The question is at which share of Al replaced by Ga the lattice parameter a of Al3SbAs2 (Imm2) reaches 4.1834 Å, within 0.0007 Å. It is answered by PBE calculations in CP2K 2026.2. The runs are restricted to 0, 16.7, 50, 83.3 and 100 %.

The search is started at 83.3 %, where 4.1867 Å results. This lies above the target. To see which way to go, a second run is made at 16.7 %, which gives 4.1769 Å. Linear estimation from the last two runs points to about 61 %, so 50 % is used as the nearest setting. This yields 4.1833 Å. The target of 4.1834 Å is reached within the tolerance. No further settings were tried.